Target: mean nearest-neighbour distance of Al5Cu3AgAu (Cm) at 2.478 Å ± 0.001 Å. Variable: biaxial strain in the (100) plane. Method PET-OMat-S, program UPET. Runs are available only at -3, -2, -1 and 0 %.

Initial setting 0 %, result 2.505 Å. The result is too high, and stretching a crystal usually moves its atoms apart. That points to -1 %, which was run next and gives 2.495 Å. Estimate by straight line: -2.7 %. Next run at -3 %: 2.478 Å. That meets the tolerance. No further runs needed.